The question here was which of the 8 crystals of space group Cmc2_1 reaches a minimum direct gap of 3.1 eV to within 0.2 eV. I used LAK in VASP 6.6.1 and calculated the candidates one after the other. The crystal structures used here had already been relaxed with PBE.

The table below lists the mean atomic mass of each candidate, which was already known.

| candidate | mean atomic mass (u) |
|---|---|
| Ge2N2O | 37.85 |
| La2Ti2O7 | 44.14 |
| Cd3Se2S | 87.87 |
| Si2N2O | 20.04 |
| LiSi2N3 | 17.52 |
| HfSiTe4 | 119.50 |
| Ti2N2O | 27.95 |
| LaTaN2F2 | 64.31 |

I chose the next candidate based on earlier results for crystals of space group Cmc2_1, where a higher mean atomic mass usually comes with a smaller minimum direct gap.

For LiSi2N3, the first candidate, I got a minimum direct gap of 6.6 eV. Since the result was above the target, I moved to a higher mean atomic mass and tried LaTaN2F2 (64.31 u), which gave 3.2 eV. So this is the crystal I was searching for, and I stopped at this point.